The target is a minimum direct gap of 1.18 eV ± 0.01 eV for Bi2Te3 (single layer). The biaxial strain in its plane is varied, and each setting is evaluated with PW91 in SIESTA. No settings other than -1, 0, +1 and +2 % are accessible in the calculations.

Starting at 0 % gave 1.29 eV. As the result lies above the target and the trend is not yet known, a second point was calculated at +1 %, with the result 1.23 eV. Joining the last two results by a straight line puts the target at roughly +1.8 %. At +2 %, the nearest available setting, the result was 1.17 eV. The required value of 1.18 eV is reproduced within the tolerance. No further settings were tried.